Searching crystals that contain indium for a wanted effective electron mass

The task is to find, among 14 crystals that contain indium, one with an effective electron mass of 0.05 mₑ within 0.01 mₑ. Each candidate is calculated in turn with LDA in CP2K.

Given data: the minimum direct gap of every candidate, taken from earlier calculations.

```
candidate    structure  minimum direct gap (eV)
GaInS2           P-3m1                    0.905
In4Si3O12        I-43d                    1.357
Ga3In2P5           R3m                    0.719
GaInN2          Pmc2_1                    0.563
Al2GaIn2Sb5       Imm2                    0.430
Y2ScInN4          R-3m                    1.387
Y2Sc4InN7           Cm                    0.907
GaIn3P4           Amm2                    0.481
AlInCdO4           R3m                    1.117
ZnAlInO4           R3m                    1.857
AlGaInN3            Cm                    1.427
AlInBN3           P3m1                    1.172
InPO3              R3m                    1.353
InAlN2          Pca2_1                    1.706
```

For crystals that contain indium, earlier results suggest that a larger minimum direct gap mostly comes with a larger effective electron mass. The candidates are picked with this in mind. Candidate one, AlInBN3, has an effective electron mass of 0.30 mₑ. Above the target: a smaller minimum direct gap is needed, and Al2GaIn2Sb5, at 0.430 eV, gives 0.03 mₑ. By a linear estimate from the last two results, the target lies at a minimum direct gap near 0.485 eV. Closest among the rest is GaIn3P4, at 0.481 eV, which gives 0.05 mₑ. This is the crystal that was looked for, so the search ends here.